To find the share of Te replaced by S that brings the lattice parameter a of Sc2GeTe4 (I-4m2) to 5.6650 Å (within 0.0300 Å), I ran a series of LDA calculations with GPAW. The choice is limited to 0, 25, 50, 75 and 100 %, so any answer has to be one of those.

The run at 25 % is the starting point, and it yields 5.6052 Å.

Too low, but a single run doesn't show the trend. A second run at 75 % gives 5.3465 Å.

That step went the wrong way, so the next run is on the other side, at 0 %. It gives 5.7553 Å.

This is a case where the available settings are simply too coarse. The results for the neighbours 0 % and 25 % bracket 5.6650 Å, but neither is within tolerance. The nearest is 25 %, at 5.6052 Å. A straight-line interpolation between the two suggests about 15 %.